Protocol: the biaxial strain in the (001) plane needed for a target minimum optical phonon frequency of CdF2 (fluorite)

The question is at which biaxial strain in the (001) plane the minimum optical phonon frequency of CdF2 (fluorite) reaches 201.0 cm⁻¹, within 1.0 cm⁻¹. I answer it with PBEsol calculations in Quantum ESPRESSO 7.5. My calculations are restricted to the settings -1.6, -0.8, 0, +0.8 and +1.6 %, so I cannot evaluate any value in between.

My first calculation is at +0.8 %, with a result of 210.0 cm⁻¹.

With the value above the target and only one run done, I probe at +1.6 %. The result is 201.6 cm⁻¹. That meets the target of 201.0 cm⁻¹ within the tolerance, and the search ends after two runs.